## Finding a target band gap within crystals of space group Imm2

Goal: a band gap of 0.514 eV, with a tolerance of 0.050 eV. Candidates: 12 crystals of space group Imm2. Method: PBE in Quantum ESPRESSO, one crystal per run. Geometries were taken from PBEsol relaxations done before these calculations. The mean atomic mass is already known for every candidate:

```
candidate  mean atomic mass (u)
GaIn2Sb3                    111
AlGaInAs3                    73
ZnCd2SeS2                    72
YScInN3                      48
Ni8SiGe3                     60
GaIn2As3                     87
CsAgP2S6                     50
GaIn2P3                      65
ScAlInN3                     38
KLaSb                       100
BaSrPb2O6                    74
Si9Ge                        33
```

The choice rests on earlier results for crystals of space group Imm2. There, the band gap is mostly smaller where the mean atomic mass is higher.

A first run on GaIn2As3 returns a band gap of 0.000 eV. To bring the value up, the next candidate has a lower mean atomic mass: GaIn2P3 (65 u). It returns 0.880 eV. The last two points suggest, on a straight line, a mean atomic mass of about 74 u. With 74 u, BaSrPb2O6 is the closest remaining choice, giving 0.393 eV. Linear estimate from the last two results: a mean atomic mass near 72 u. Of the remaining candidates, ZnCd2SeS2, at 72 u, comes nearest. Result: 1.157 eV. Above target, so AlGaInAs3 is chosen for its higher mean atomic mass of 73 u. It yields 0.510 eV. The search ends here, after five runs. This crystal is the one sought.